The question for LaTa2AgO7 (I-4m2) is which strain along [110] under uniaxial stress gives a minimum direct gap of 1.373 eV within 0.006 eV. Runs with PBEsol in SIESTA settle it. The crystal structures had been relaxed with PBE before these calculations. The setting can take the values -2, -1, 0, +1 and +2 %, and runs at intermediate settings are not possible.

A first run at +1 % yields 1.335 eV. This is too low, and one run does not show which way to go. A second run at +2 % gives 1.286 eV. A straight line through the last two runs reaches the target at about +0.2 %. The nearest available setting is 0 %, which gives 1.369 eV. That meets the target of 1.373 eV within the tolerance. The search ends after three runs.